Question: at which biaxial strain in the (0001) plane does the volume per atom of Ru (hcp) reach 12.937 Å³, within 0.030 Å³? Answered with PBEsol calculations in VASP. Only the settings -3, -2, -1 and 0 % are open for runs.

At 0 % the calculation gives 13.312 Å³. So far the result is too high. Because stretching a crystal usually gives it more volume, the search moves to -2 %. The result there is 12.921 Å³. That lies close enough to the target of 12.937 Å³, and the search stops here after two runs. Exactly 12.937 Å³ corresponds to about -1.92 %, by interpolation.